Among crystals of space group P3m1 that contain carbon, a crystal with a given minimum direct gap

Which of 11 crystals of space group P3m1 that contain carbon has a minimum direct gap of 1.601 eV, within 0.100 eV? The minimum direct gap is calculated with r2SCAN in the unnamed plane-wave code for one candidate at a time. The table below lists the mean atomic mass, already known, for each candidate.

| candidate | mean atomic mass (u) |
|---|---|
| Si5SnC6 | 28 |
| ZrCdSeC | 74 |
| Si7PbC8 | 31 |
| HfSi3C4 | 39 |
| Si4GeC5 | 25 |
| HfSi4C5 | 35 |
| Si5PbC6 | 35 |
| HfAlCN | 58 |
| TiSi3C4 | 23 |
| Si5GeC6 | 24 |
| GeSiC2 | 31 |

Earlier results for crystals of space group P3m1 that contain carbon show that those with a higher mean atomic mass mostly have a smaller minimum direct gap, which guides the choice among these candidates. Calculated first, Si5PbC6 gives 1.176 eV. Too low a result calls for a lower mean atomic mass, and Si7PbC8, with 31 u, gives 0.973 eV. Here the rule of thumb fails: Si7PbC8 moved the result away from the target, and the mean atomic mass is clearly not all that counts. The search proceeds. Since the result is too low, the next candidate has a lower mean atomic mass. This is TiSi3C4, at 23 u, and it gives 1.608 eV. Since this is within the tolerance of the target value, this crystal is the one that was looked for, found after three runs.